This section searches 12 crystals of space group P-6m2 for a transverse speed of sound of 2.856 km/s within 0.060 km/s, calculating one candidate at a time with SevenNet-l3i5 in SevenNet.

The table below gives the known mean atomic mass of every candidate.

```
candidate,mean atomic mass (u)
ScGaIn2O6,44.03
TiCo6W,73.16
TiNbAlC,44.94
MgTaInC,83.02
MgHfInC,82.41
TiMo2C3,45.97
MgTiInC,49.75
Sr2Sc2As2C,61.00
FeCo4Ni3,58.46
Sc2ZnGeN4,35.49
MgZrInC,60.59
NbCo6Mo,67.81
```

In earlier results for crystals of space group P-6m2, the mean atomic mass and the transverse speed of sound mostly move in opposite directions, a higher mean atomic mass corresponding to a lower transverse speed of sound. This trend directs the search.

The search begins with MgTiInC. Its transverse speed of sound is 2.389 km/s.

Being below the target, the result points to a crystal with a lower mean atomic mass. For Sc2ZnGeN4, with 35.49 u, the calculation gives 2.847 km/s.

Since this crystal matches the target of 2.856 km/s, the search concludes with it.